Selecting one of the crystals that contain aluminium by bulk modulus

Among 11 crystals that contain aluminium, I searched for one with a bulk modulus within 5 GPa of 162 GPa, calculating the candidates one at a time with PET-OMat-S+D3(BJ) in UPET 0.3.1.

The following table shows, for every candidate, the volume per atom known from earlier calculations.

| candidate | structure | volume per atom (Å³) |
|---|---|---|
| AlCl3 | R-3c | 20.023 |
| Y2ScAlN4 | I4/mmm | 12.416 |
| VAl3O6 | R3 | 9.076 |
| Y2Sc3AlN6 | C2 | 11.905 |
| AlInBiP | R3m | 28.660 |
| AlGaSbAs | Pm | 25.882 |
| Sr6AlInN6 | P-6 | 19.650 |
| AlGaCl6 | C2 | 22.825 |
| AlInAsP | P3m1 | 24.078 |
| Al2Ga2InN5 | Cm | 11.788 |
| Sc2AlN3 | R3 | 12.257 |

For crystals that contain aluminium, earlier results indicate that a larger volume per atom mostly goes with a smaller value of bulk modulus, and I chose the candidates with this in mind. The first candidate is AlInBiP, and its bulk modulus comes out as 51 GPa. The result lies below the target, so the next candidate was Sr6AlInN6, with a smaller volume per atom of 19.650 Å³. Its result is 63 GPa. Since the result is too low, the next candidate has a smaller volume per atom. I chose VAl3O6 (9.076 Å³), which gives 227 GPa. A straight line through the last two results puts the target at a volume per atom of about 13.267 Å³. Of the remaining candidates, Y2ScAlN4 comes closest (12.416 Å³), and it gives 175 GPa. I made four runs in total and did not find the crystal I was looking for. By the rule behind the search and the values obtained, its volume per atom should lie between 12.416 Å³ and 19.650 Å³. None of the candidates left untried falls in that window. The nearest value came from Y2ScAlN4, with 175 GPa.